Using PBE in VASP, we search for the biaxial strain in its plane at which the mean nearest-neighbour distance of ZrHfTe2Se2 (single layer) equals 2.745 Å within 0.001 Å. You can only run the calculation at the following settings: -0.8, 0, +0.8 and +1.6 %.

We start at 0 % and get 2.750 Å.

So far the value is too high. Since stretching a crystal usually moves its atoms apart, the next run uses −0.8 %, which gives 2.745 Å. That meets the target of 2.745 Å within the tolerance, and the search ends.